Can one of 10 crystals of space group P4/mmm reach a mean nearest-neighbour distance of 2.211 Å? A match within 0.030 Å counts. We test candidates one after another with revTPSS, run in VASP 6.6.1. One property is known from the start: the mean atomic mass. The table lists it for every candidate.

| candidate | mean atomic mass (u) |
|---|---|
| CaSn2Pb | 121 |
| KLaSn2O6 | 51 |
| ZrHfN2 | 74 |
| SnPbSe2 | 121 |
| Ge2TeS | 76 |
| GaNi6Si | 56 |
| Ti2Fe4SnC | 56 |
| TiRh | 75 |
| HfSnPb2O6 | 81 |
| TiNbAl5W | 57 |

Among crystals of space group P4/mmm, a higher mean atomic mass mostly goes with a larger mean nearest-neighbour distance, according to earlier results. The search uses this to pick the next candidate.

The search begins with TiRh. The calculation gives 2.674 Å.

The result is above the target. We turn to a crystal with a lower mean atomic mass: KLaSn2O6, at 51 u. Its result is 2.203 Å.

That matches the target of 2.211 Å. The search ends here, after two runs.